We search 9 crystals that contain antimony for a minimum direct gap of 3.3 eV, within 0.1 eV, calculating one candidate after another with HSE06 in VASP 6.6.1. The atoms sit where a prior PBEsol relaxation put them. Listed below is the known mean atomic mass for each of the candidates.

| candidate | mean atomic mass (u) |
|---|---|
| Li2VSbO6 (R-3) | 28.26 |
| Al4SbAs2P (I-42m) | 51.31 |
| GaBSb2 (P-4m2) | 81.01 |
| Al4SbAs3 (Pmm2) | 56.81 |
| CaZnSbF (P4/nmm) | 61.55 |
| Ga4InSb3As2 (I-4m2) | 90.88 |
| Al2SbAs (R3m) | 62.66 |
| KSbO3 (Fd-3m) | 41.77 |
| In2BSbAs2 (Imm2) | 85.34 |

Among crystals that contain antimony, a higher mean atomic mass has mostly gone with a smaller minimum direct gap in earlier results. That guides which candidate we try.

For Al4SbAs2P, the first candidate, the minimum direct gap is 1.8 eV. Too low, which points to a lower mean atomic mass. Li2VSbO6, at 28.26 u, gives 3.2 eV. The search stops with this crystal, since it is the one we were looking for.